The aim was to find the biaxial strain in the (010) plane at which the mean nearest-neighbour distance of Zr5HfN6 (C2/m) reached 2.257 Å, within 0.001 Å. Each run was an r2SCAN calculation in VASP. No runs were possible at settings other than -0.75, 0, +0.75 and +1.5 %.

The search began at +0.75 %, which gave 2.273 Å. The value so far was too high. Since stretching a crystal usually moves its atoms apart, the next run used 0 %, which gave 2.269 Å. The step had been in the right direction but too short. A run at -0.75 %, further along, gave 2.257 Å. This met the target within the tolerance. In all, three runs were made.